It was to be found at which strain along [1-100] under uniaxial stress the minimum direct gap of Ga2O3 (R-3c) comes to 2.756 eV, within 0.020 eV. For this, calculations were run with PBEsol in the unnamed plane-wave code. No runs can be made at settings other than 0, +1.5, +3 and +4.5 %.

The first run, at 0 %, gave 2.953 eV.

Since the first run already used an extreme setting and its value came out too high, the search could only continue in one direction. The next run was made at +3 %, which gave 2.759 eV. The target of 2.756 eV is met within the tolerance, so no further runs were needed.